The task is to find the share of Mn replaced by Hf at which Mn3As2 (C2/m) has a lattice parameter c of 9.947 Å, within 0.090 Å. The calculations are carried out with PBEsol in the unnamed plane-wave code. Calculations can only be run at the following settings: 0, 16.7, 66.7, 83.3 and 100 %.

At 0 %, the first calculation gives 8.214 Å. At the extreme setting the value is too low. With no setting further out to try, the search has to continue on the opposite side, and 16.7 % is the next candidate. Its result is 8.780 Å. A straight line through the last two runs reaches the target at about 51 %. The nearest available setting is 66.7 %, which gives 9.540 Å. From a straight line through the two most recent points, the target lies near 93 %. At 100 %, the nearest available setting, the result is 9.951 Å. As this falls within the tolerance, we stop the search, having made four runs in total.